## Target Young's modulus in crystals of three elements

Which of 10 crystals of three elements has a Young's modulus of 53.37 GPa, within 6.00 GPa? The Young's modulus is calculated with PET-MAD-S 1.6+D3(BJ) in UPET 0.3.1, one candidate at a time. For each candidate, the mean nearest-neighbour distance is known from earlier calculations. The table shows these values.

| candidate | structure | mean nearest-neighbour distance (Å) |
|---|---|---|
| GeSnS4 | P2/m | 2.456 |
| Sb4Te3S3 | C2/m | 2.766 |
| AgPO3 | Fd-3m | 1.848 |
| Ga2HgS4 | Aem2 | 2.298 |
| In8As5P3 | R3m | 2.583 |
| InSbI6 | R3 | 2.941 |
| Cd6SeS5 | P3m1 | 2.540 |
| ScInN2 | R3m | 2.113 |
| Ga4Te3Se | P-6m2 | 2.522 |
| Al2PN | Pmc2_1 | 2.024 |

We rely on a trend seen in crystals of three elements. There, the Young's modulus is mostly lower when the mean nearest-neighbour distance is larger. The trend applies only to crystals of three elements.

1. The search begins with AgPO3. The result is 263.05 GPa.
2. This is too high. The next candidate should have a larger mean nearest-neighbour distance. Sb4Te3S3, at 2.766 Å, gives 43.95 GPa.
3. Below target. We move to a smaller mean nearest-neighbour distance and calculate Cd6SeS5, at 2.540 Å. This gives 39.04 GPa.
4. The result for Cd6SeS5 moved away from the target, against the rule of thumb. So the mean nearest-neighbour distance is not all that counts. The search continues. Since the result is too low, the next choice is GeSnS4, with a smaller mean nearest-neighbour distance of 2.456 Å. The calculation gives 56.58 GPa.

This is within the tolerance. The search is complete.